## Search over biaxial strain in the (001) plane for a chosen birefringence of ZrO2 (P4_2/nmc)

Target: a birefringence of -0.105 for ZrO2 (P4_2/nmc), within 0.002. Calculations with PBEsol in Quantum ESPRESSO 7.5 search over biaxial strain in the (001) plane. Runs can be made at -1.5, -1, -0.5 and 0 % and at no other settings.

A first calculation at 0 % yields -0.130. The first run used the extreme setting and gave a value that is too low, so only settings on one side remain. The next is −1 %, which gives -0.105. The result lies within tolerance, and the search is complete after two runs.